Adjustment of biaxial strain in the (010) plane to set the volume per atom of GaCuW2O8 (P2)

This section determines, by PBE calculations in VASP, the biaxial strain in the (010) plane that brings the volume per atom of GaCuW2O8 (P2) to 11.177 Å³ within 0.008 Å³. The set of permitted settings is restricted to 0, +0.5, +1 and +1.5 %.

A first calculation at +1 % returns 11.234 Å³. The setting 0 % is chosen next, since the value so far is too high and stretching a crystal usually gives it more volume. The calculation at 0 % gives 11.122 Å³. From the last two runs a linear estimate gives about +0.49 %, so the next run is at +0.5 %, the nearest setting to it. It returns 11.178 Å³. The result lies within the tolerance, so the search ends here.